This section searches 10 crystals that contain antimony for a band gap of 1.116 eV, within 0.050 eV. Calculations are done individually with GPAW 26.7.0, using LDA. The calculations were performed on structures previously relaxed with r2SCAN. The following table lists the candidates with their mean atomic masses, which are known beforehand.

```
candidate        structure  mean atomic mass (u)
Cs2AgSbCl6           Fm-3m                  70.8
Al2Ga2SbAs2P            C2                  62.0
Al8SbAs7                Pm                  53.9
GaIn4Sb4As              Cm                 109.1
InSb                  C2/m                 118.3
TaFeSb        half-Heusler                 119.5
Al4Sb3P              P-43m                  63.0
PtSb              P6_3/mmc                 158.4
SnPbSb2Cl2O4          Amm2                  70.4
PtSnSb              Pmn2_1                 145.2
```

Earlier results show that band gaps of crystals that contain antimony mostly fall as their mean atomic masses rise. The choice of candidates follows this. PtSb is calculated first and gives 0.000 eV. Since the value is below the target, Cs2AgSbCl6 is chosen next for its lower mean atomic mass of 70.8 u. It yields 1.134 eV. The crystal therefore matches the target, and no further candidates are needed.